There are 9 crystals with the rock-salt structure. We need one with a density of 8.173 g/cm³ within 0.100 g/cm³. Each candidate is run separately with r2SCAN+D3(BJ) in GPAW. Known mean atomic mass for all candidates:

| candidate | mean atomic mass (u) |
|---|---|
| KBr | 59.5 |
| AlAs | 51.0 |
| BaS | 84.7 |
| KCl | 37.3 |
| AlSb | 74.4 |
| NaBr | 51.4 |
| GaAs | 72.3 |
| CsH | 67.0 |
| HgI | 163.7 |

Earlier results on crystals with the rock-salt structure are used here. In that group, the density is mostly higher where the mean atomic mass is higher. The first run is on CsH. It gives 3.541 g/cm³. Below target. Next candidate: HgI, whose mean atomic mass is higher at 163.7 u. Result: 8.153 g/cm³. This is the crystal that was looked for. The search ends after two runs.